### The band gap of crystals that contain calcium and the search for a specified value

Calculations with LDA, performed in ABINIT 10.8.3 for one candidate at a time, are used to find which of 11 crystals that contain calcium has a band gap of 1.55 eV to within 0.20 eV. Earlier calculations provide the volume per atom for every candidate, as given in the following table.

| candidate | volume per atom (Å³) |
|---|---|
| CaSi (Cmcm) | 22.199 |
| SrCaF4 (P4/mmm) | 13.816 |
| CaTiO3 (cubic perovskite) | 10.991 |
| CaFe2As2 (I4/mmm) | 15.232 |
| CaGe2 (R-3m) | 22.548 |
| CaSnO3 (Amm2) | 12.913 |
| CaZrO3 (cubic perovskite) | 13.412 |
| CaMo2PbO8 (I-4) | 13.139 |
| CaAuBi (half-Heusler) | 25.797 |
| CaSi2 (R-3m) | 21.211 |
| CaSiO3 (cubic perovskite) | 8.793 |

Earlier results for crystals that contain calcium show that those with a larger volume per atom mostly have a smaller band gap. This guides the choice of candidates.

The first candidate is CaAuBi, with a calculated band gap of 0.00 eV.

As the result falls short of the target, the next candidate should have a smaller volume per atom. CaSi, at 22.199 Å³, is chosen and yields 0.00 eV.

This is too low, so a crystal with a smaller volume per atom is taken next. The choice is CaFe2As2, with a volume per atom of 15.232 Å³, and it gives 0.00 eV.

Since the result is too low, the search moves to a smaller volume per atom. The candidate CaTiO3, whose volume per atom is 10.991 Å³, gives 1.91 eV.

A linear estimate from the last two results places the target near a volume per atom of 11.790 Å³. The nearest remaining candidate is CaSnO3, with 12.913 Å³, which yields 1.63 eV.

This result matches the target within the tolerance, so the crystal is the one being looked for. The search required five runs.